Search over strain along [0001] under uniaxial stress for a target mean nearest-neighbour distance in CuAg (R-3m)

We search for the strain along [0001] under uniaxial stress at which the mean nearest-neighbour distance of CuAg (R-3m) reaches 2.6781 Å within 0.0020 Å, computing each run with PBEsol in GPAW. We restrict the calculations to the settings -1.5, -0.75, 0, +0.75 and +1.5 %, since the setup admits no others.

The first run, at 0 %, gives 2.6895 Å. The current value is too high. Since stretching a crystal usually moves its atoms apart, the search moves to −1.5 %, which gives 2.6680 Å. A straight line through the two latest runs points to about −0.80 %. The closest available setting, −0.75 %, returns 2.6788 Å. The value falls within the tolerance. We stop the search.